### Which of the crystals of three elements has the wanted density

We seek, among 11 crystals of three elements, one with a density of 11.79 g/cm³ (tolerance 0.30 g/cm³). Candidates are calculated one by one with PBEsol in GPAW.

The table gives the known mean atomic mass of each candidate.

\begin{tabular}{lr}
\hline
candidate & mean atomic mass (u) \\
\hline
LuAuSi (P-6m2) & 133 \\
BiSbS3 (C2) & 85 \\
SiPbO3 (R32) & 57 \\
VW4C5 (P-6m2) & 85 \\
Fe3Co3Si2 (R3m) & 50 \\
K3BiO3 (P2\_13) & 53 \\
ZnAlGe (P4mm) & 55 \\
PdPt3Si4 (Amm2) & 100 \\
In4AsP3 (P-43m) & 78 \\
CuInS2 (P-4m2) & 61 \\
LiMg2Pt (Heusler) & 63 \\
\hline
\end{tabular}

We are guided by earlier results for crystals of three elements: where the mean atomic mass is higher, the density is mostly higher as well.

1. We begin with In4AsP3, which gives 5.02 g/cm³.
2. The value is too low. Moving to a higher mean atomic mass, LuAuSi (133 u) gives 11.89 g/cm³.

This crystal therefore meets the requirement, which ends the search.